The aim is to identify, among 13 crystals that contain cadmium, a crystal whose minimum direct gap is 3.5 eV within 0.1 eV. Candidates are calculated sequentially with LDA, using CP2K 2026.2. The crystal structures had been relaxed beforehand with PBEsol.

The table below gives the known mean atomic mass of every candidate.

```
candidate          mean atomic mass (u)
MgAl4CdO8 (F-43m)                 26.62
Cd6Te3Se2S (Pm)                  103.94
Mg3CdO4 (Cm)                      31.17
MgGa4CdO8 (F-43m)                 38.83
MgGa3InCdO8 (R3m)                 42.05
MgCdSeS (R3m)                     61.94
Zn5Cd5Te8S2 (Cm)                  98.69
Zn3Cd2Te4Se (R3m)                101.03
Zn3Cd2Se2S3 (R3m)                 67.51
Zn3CdO4 (Pm)                      46.57
MgCdGeSnO6 (R3)                   42.40
Zn2Cd2SeS3 (P3m1)                 66.34
NaLaCd4P4 (P2/m)                  73.54
```

For crystals that contain cadmium, earlier results indicate that the minimum direct gap is mostly smaller where the mean atomic mass is higher. This trend is used to select the next candidate.

1. The first calculation, for MgCdGeSnO6, gives 1.9 eV.
2. With the value too low, the next choice is MgAl4CdO8, whose mean atomic mass of 26.62 u is lower. The calculation gives 3.5 eV.

This lies within the tolerance, which identifies this crystal as the one sought.